Task: find the shear strain between [001] and [100] at which NbAl2Ni4Mo (P4/mmm) has a mean nearest-neighbour distance of 2.4856 Å (tolerance 0.0030 Å). Calculations are run with PBEsol in VASP. Runs are possible only at the following settings: 0, +1.5, +3 and +4.5 %.

The first run is made at 0 %. Result: 2.5386 Å.

Since the first run, at the outermost setting, came out too high, the search is confined to the settings on one side of it. The next run, at +3 %, gave 2.5045 Å.

The linear estimate is about +4.7 %. Nearest setting: +4.5 %. Result: 2.4847 Å.

This meets the target of 2.4856 Å within the tolerance. No further runs were made.